I looked for the biaxial strain in the (001) plane at which the minimum direct gap of BaZr2PbO6 (I4mm) comes to 3.34 eV, within 0.02 eV, using PBEsol in VASP. Settings other than -1.6, -0.8, 0, +0.8 and +1.6 % cannot be run.

I started at −0.8 %, which gives 3.43 eV.

This is above the target, and the direction is not yet known. A second run at −1.6 % gives 3.52 eV.

A linear estimate through the last two runs gives about 0.00 %. 0 % is the nearest setting there, with 3.34 eV.

This lies within the tolerance of the target, which ends the search.

Below is each run mentioned so far, in the sequence in which it was carried out.

\begin{tabular}{lr}
\hline
strain (\%) & minimum direct gap (eV) \\
\hline
-0.8 & 3.43 \\
-1.6 & 3.52 \\
0 & 3.34 \\
\hline
\end{tabular}